Target: a lattice parameter a of 3.7736 Å ± 0.0006 Å for MgZnCl4 (P-4m2). Parameter varied: share of Cl replaced by Se. Method: rev-vdW-DF2, VASP. The protocol allows calculations at 0, 3.12, 6.25 and 12.5 % and at no intermediate or further settings.

An initial run at 3.12 % returns 3.7753 Å. Above target, direction unknown. Second run at 6.25 %: 3.7851 Å.

Since the last step increased the distance to the target, the search turns to the other side, at 0 %, where the result is 3.7738 Å. The value is within the tolerance, which ends the search after three runs.